Which of 9 films with (0001) faces has a surface energy of 0.309 J/m², within 0.060 J/m²? We answer this by calculating one candidate at a time with LDA in the unnamed code. We begin from values obtained in earlier calculations. The mean nearest-neighbour distance of each candidate is shown below.

```
candidate       crystal structure    film  mean nearest-neighbour distance (Å)
ScInO3(0001)                  R-3   4.7 Å                                 1.99
Ag(0001)                 P6_3/mmc   4.7 Å                                 2.80
Ti2O3(0001)                  R-3c   9.2 Å                                 1.91
MoSn2(0001)                P6_222   9.8 Å                                 2.74
Ru3Mo(0001)              P6_3/mmc  12.9 Å                                 2.56
Te(0001)                   P3_121   6.0 Å                                 3.01
GeO2(0001)                 P3_121   5.6 Å                                 1.69
InMo3Se3(0001)             P6_3/m   8.9 Å                                 2.60
Co(0001)                      hcp  17.9 Å                                 2.39
```

Previous results for films with (0001) faces suggest a rule we can use here: a larger mean nearest-neighbour distance mostly comes with a lower surface energy. We pick candidates accordingly.

We start with ScInO3(0001) and obtain a surface energy of 1.492 J/m². Since we are above the target, we move to a larger mean nearest-neighbour distance. Ru3Mo(0001), at 2.56 Å, gives 2.920 J/m². Against expectation, the value for Ru3Mo(0001) moved away from the target. We keep in mind that the mean nearest-neighbour distance is only a rough guide and carry on. We are above the target and go to a larger mean nearest-neighbour distance: the calculation for Te(0001), with a mean nearest-neighbour distance of 3.01 Å, yields 0.299 J/m². Hence this crystal is the one we set out to find, and the search ends.